We're searching for the biaxial strain in the (0001) plane that gives InP (wurtzite) a density of 4.86 g/cm³, plus or minus 0.01 g/cm³, by running PBEsol in GPAW at several settings. The set of possible runs is limited to -2, -1, 0, +1 and +2 %.

We start at 0 % and get 4.79 g/cm³.

The value so far is too low. We know that stretching a crystal usually lowers its density, so the next setting should lie on the side that corrects this. That points to -2 %, which gives 4.93 g/cm³.

If we draw a straight line through the last two runs, it reaches the target at about -1.0 %. The nearest setting we can use is -1 %, and that gives 4.86 g/cm³.

So the result falls within the tolerance, and the search is finished after three runs.

The table below gathers the runs we just walked through, listed in the order they were done.

| strain (%) | density (g/cm³) |
|---|---|
| 0 | 4.79 |
| -2 | 4.93 |
| -1 | 4.86 |